**Target volume per atom of NaNbN2 (R-3m): search over strain along [1-100] under uniaxial stress**

Calculations with PBE in Quantum ESPRESSO were used to determine the strain along [1-100] under uniaxial stress at which the volume per atom of NaNbN2 (R-3m) reaches 12.105 Å³, within 0.010 Å³. No settings other than -1, 0, +1 and +2 % were considered in the calculations.

The value obtained in the first run, at −1 %, is 12.032 Å³. The next run used +1 %, which gave 12.192 Å³. This setting was chosen on the side indicated by physics, since stretching a crystal usually gives it more volume and the preceding value was too low. The target is estimated at about −0.1 % by a straight line through the two latest runs. The nearest setting that can be used is 0 %, and it gives 12.111 Å³. This value lies within the tolerance, so the search was concluded after three runs.

The runs are summarized in the following table in the order in which they were made.

| strain (%) | volume per atom (Å³) |
|---|---|
| −1 | 12.032 |
| 1 | 12.192 |
| 0 | 12.111 |